At what pressure does the minimum direct gap of CsPbI3 (cubic perovskite) come to 2.052 eV, give or take 0.030 eV? This search answers the question with B3LYP calculations run in VASP 6.6.1. Before these calculations, all structures were relaxed with a different method, PBEsol. Runs are available at 0, 1, 2 and 4 GPa and at no other settings.

The first run, at 0 GPa, gives 2.368 eV.

With the first run at a limit of the range and its value too high, the remaining choices all lie on one side. The run at 2 GPa yields 2.045 eV.

The result is close enough to the target of 2.052 eV, and no further runs are needed.

By interpolation between the runs, exactly 2.052 eV would fall at roughly 1.96 GPa.